Search over share of Ge replaced by Si for a wanted density of states near the Fermi level in ZrFe6Ge6 (P6/mmm)

Which share of Ge replaced by Si brings the density of states near the Fermi level of ZrFe6Ge6 (P6/mmm) to 0.907 states/eV per atom within 0.008 states/eV per atom? PBEsol runs in VASP 6.6.1 decide it. Runs are possible only at 0, 16.7, 50, 83.3 and 100 %.

At 16.7 % the result is 0.979 states/eV per atom.

Above target, direction unknown. Second run at 0 %: 1.008 states/eV per atom.

A straight line through the last two runs reaches the target near 58 %. The nearest available setting is 50 %, which gives 0.931 states/eV per atom.

The last step helped but fell short, so 83.3 % is next, giving 0.891 states/eV per atom.

Between 50 % and 83.3 % the result crosses the target of 0.907 states/eV per atom, but both miss the tolerance, and there is no setting between them. Best result: 0.891 states/eV per atom, for 83.3 %. A straight line between the two reaches the target near 70 %.